Finding the share of Sb replaced by As that gives InAlSb2 (P-4m2) a target lattice parameter c

The question is at which share of Sb replaced by As the lattice parameter c of InAlSb2 (P-4m2) reaches 6.01 Å, within 0.02 Å. I answered it with PET-OMAD-S calculations in UPET 0.3.1. You can't pick an arbitrary value here. Runs are possible only at 0, 25, 50, 75 and 100 %.

A first calculation at 100 % comes out at 5.89 Å. Since the opening run sat at an extreme of the available settings and fell short, there is only one direction left to go. The next choice is therefore 50 %, which gives 6.13 Å. The linear estimate through the last two runs is about 75 %. Running the nearest setting, 75 %, gives 6.00 Å. That meets the target within the tolerance, and the search ends here.